### The density of crystals of space group Pm-3n and a search for a target value

This part looks for a crystal among 13 crystals of space group Pm-3n whose density is 9.9 g/cm³, with a tolerance of 0.3 g/cm³. Candidates are calculated one after the other with RPBE, using VASP.

Before the search starts, the mean atomic mass of each candidate is known. The values are given below.

| candidate | mean atomic mass (u) |
|---|---|
| Tl | 204 |
| Re | 186 |
| Ge | 73 |
| Mo | 96 |
| Lu | 175 |
| Ni | 59 |
| C | 12 |
| Sn | 119 |
| Ti | 48 |
| Bi | 209 |
| Pd | 106 |
| Ga | 70 |
| Ru | 101 |

Previous results for crystals of space group Pm-3n indicate that the density is mostly higher where the mean atomic mass is higher. This relation guided the search.

The search starts with Pd, which gives 10.9 g/cm³.

The value is too high. The next choice is therefore Mo, which has a lower mean atomic mass of 96 u, and its result is 9.8 g/cm³.

This matches the target of 9.9 g/cm³ within the tolerance, so the search among the crystals ends here.